## Screening crystals that contain germanium by maximum zone-centre phonon frequency without LO shift

Using PET-OMat-S in UPET 0.3.1, candidates among 12 crystals that contain germanium are calculated one by one until one has a maximum zone-centre phonon frequency without LO shift within 20.0 cm⁻¹ of 405.8 cm⁻¹.

Known volumes per atom of the candidates, from earlier calculations, are listed below.

```
candidate	structure	volume per atom (Å³)
InGe	zinc blende	30.59
Ge9Sn	Imm2	25.14
Co3PdSi3Ge	Pm	12.95
GeSnTe2	P4/mmm	30.05
Cd2GeSnO6	R3	11.89
CdRe6GeC2	P4/mmm	13.99
GePbI4	C2/m	39.40
W2MoSi5Ge	Cm	13.92
HfGeO4	P4/mmm	10.25
PdPt5SiGe2	Amm2	15.47
Hf2Co4Si3Ge	Amm2	13.65
Nb3Co3Si2GeSn	Pm	15.76
```

Since earlier results for crystals that contain germanium mostly pair a larger volume per atom with a lower maximum zone-centre phonon frequency without LO shift, this trend directs the search. The search begins with InGe, which gives 136.0 cm⁻¹. Since the value is too low, the search moves to a smaller volume per atom. The choice is PdPt5SiGe2 (15.47 Å³), which gives 317.0 cm⁻¹. Below the target: a smaller volume per atom is needed, and Co3PdSi3Ge, at 12.95 Å³, gives 413.8 cm⁻¹. The search therefore ends here, after three runs, with the crystal that reaches 405.8 cm⁻¹.